Biaxial strain in the (110) plane required for a specified volume per atom in AlSb (zinc blende)

Target: a volume per atom of 29.7 Å³ for AlSb (zinc blende), tolerance 0.1 Å³. Variable: biaxial strain in the (110) plane. Calculations: PBE in VASP. Only the settings -1.5, 0, +1.5 and +3 % can be run.

A first calculation at 0 % returns 30.3 Å³. Status: too high. Because stretching a crystal usually gives it more volume, the search moves to −1.5 %, which yields 29.6 Å³. This satisfies the tolerance, so no further runs are needed. Total: two runs.